SevenNet-l3i5 calculations in SevenNet are run on 11 crystals of four elements, one at a time, until one shows a formation energy of −2.3134 eV/atom within 0.0900 eV/atom. The mean atomic mass of each candidate is known in advance and given below.

| candidate | mean atomic mass (u) |
|---|---|
| Ti4Ni4SiGe3 (Pm) | 56 |
| MgAlGaO4 (Imma) | 26 |
| ScTaSiGe (Pmc2_1) | 82 |
| KScNb2O6 (P4/mmm) | 37 |
| NiPdPt4Ge3 (Pm) | 129 |
| SrEuTi2O6 (Fm-3m) | 43 |
| Cd3CuSn2O8 (Pm) | 55 |
| Sc2NbPbO6 (R32) | 49 |
| Lu3Ga4InO12 (R3) | 56 |
| ZnAlCuAs2 (Pmmm) | 61 |
| Ni3Ir2RuSi3 (Amm2) | 83 |

Among crystals of four elements, a higher mean atomic mass has mostly gone with a higher formation energy in earlier results, and the search uses this.

The first candidate is ScTaSiGe, with a formation energy of −0.5414 eV/atom. The result lies above the target. A crystal with a lower mean atomic mass comes next, KScNb2O6 (37 u), and gives −2.3800 eV/atom. The result meets the target, so this crystal ends the search.